### The ionisation energy of films that contain tellurium: a search for a set value

We look for an ionisation energy of 5.539 eV, within 0.040 eV, among 8 films that contain tellurium. Each candidate is calculated separately. The method is optB88-vdW, the program SIESTA 5.4.2. Before these calculations, all structures had been relaxed with PBEsol.

The band gap of every candidate is known from earlier calculations. Here they are.

| candidate | crystal structure | film | band gap (eV) |
|---|---|---|---|
| LiBiTeSe(100) | Pmn2_1 | 6.7 Å | 0.57 |
| Sc2GeTe2Se2(100) | Imm2 | 8.4 Å | 0.49 |
| Bi3SbTe5Se(010) | Cm | 8.6 Å | 0.62 |
| Sn2TeS(11-20) | R-3m | 8.5 Å | 0.70 |
| GeTe(11-20) | R3m | 12.5 Å | 0.65 |
| MgZnHg3Te5(100) | Imm2 | 4.5 Å | 1.83 |
| TlBiTeSe(11-20) | R3m | 8.7 Å | 0.91 |
| MgCdTe2(110) | I-42d | 9.1 Å | 2.15 |

We choose the next candidate with a rule from earlier results. For films that contain tellurium, the ionisation energy is mostly higher when the band gap is larger.

Our first choice is MgCdTe2(110). The calculated ionisation energy is 5.736 eV. The value is above the target. Next comes TlBiTeSe(11-20), whose band gap is smaller at 0.91 eV. The result is 4.724 eV. A linear estimate through the two most recent results gives a band gap of about 1.91 eV. Of the candidates still available, MgZnHg3Te5(100) lies nearest at 1.83 eV, and its result is 5.367 eV. After three runs, the search stops. The results and the search rule point to a band gap between 1.83 eV and 2.15 eV. None of the remaining candidates lies there. The nearest value came from MgZnHg3Te5(100): 5.367 eV.